Selection of a crystal by elastic constant C12 from crystals that contain tin

The question is which of 13 crystals that contain tin has an elastic constant C12 of 163.61 GPa, within 5.00 GPa. The elastic constant C12 is calculated with r2SCAN+rVV10 in the unnamed plane-wave code, one candidate at a time. The formation energy of each candidate is known from earlier calculations and is listed in the following table.

```
candidate  structure  formation energy (eV/atom)
HfAl2SnO6     P4/mmm                      -2.734
BaSnO2          P4mm                      -2.141
SnPb2I6        P-3m1                      -0.937
GeSn2Se2S       P3m1                      -0.361
Ca3SnO         Pm-3m                      -1.848
ZrTiSn2O6        R3m                      -2.606
TiSnPb2O6       P4mm                      -2.130
TiSnSeS3        P3m1                      -1.012
Sn3I5Br         P3m1                      -0.826
Mg3SnO         Pm-3m                      -1.172
NbSnS4         P-3m1                      -0.893
MgZnSn2O6         R3                      -2.085
SiSnS4         P-4m2                      -0.576
```

The choice was guided by earlier results for crystals that contain tin, in which a higher formation energy usually accompanied a lower elastic constant C12.

The search begins with Ca3SnO, which gives 30.68 GPa. Since the value falls short of the target, the next candidate is HfAl2SnO6, whose formation energy is lower at -2.734 eV/atom. Its result is 160.74 GPa. This crystal is therefore the one that was sought, and the search ended there.